## Exercise: screening crystals of space group Cmc2_1 for a target minimum direct gap

Problem: which of 9 crystals of space group Cmc2_1 has a minimum direct gap of 1.2 eV, within 0.1 eV? We calculate the minimum direct gap one candidate at a time, with HSE06 in VASP. The crystal structures were relaxed beforehand with PBE. The table below gives the known mean atomic mass of every candidate.

| candidate | mean atomic mass (u) |
|---|---|
| Al3PN2 | 23.32 |
| AlIn2N3 | 49.77 |
| Ti2N2O | 27.95 |
| Si2P2O | 26.82 |
| MgZn2O3 | 33.84 |
| Sc2ZrGeO7 | 33.25 |
| Sc2ZrHfO7 | 42.87 |
| Si2N2O | 20.04 |
| HfSiTe4 | 119.50 |

We can use a trend found in earlier results for crystals of space group Cmc2_1. In these crystals, the minimum direct gap is mostly smaller where the mean atomic mass is higher. That guides our choice. First we take AlIn2N3. Its minimum direct gap is 1.9 eV. We are above the target. We therefore move to a higher mean atomic mass. The candidate HfSiTe4 has 119.50 u and gives 1.1 eV. The value matches the target within the tolerance. This crystal is the one sought, found after two runs.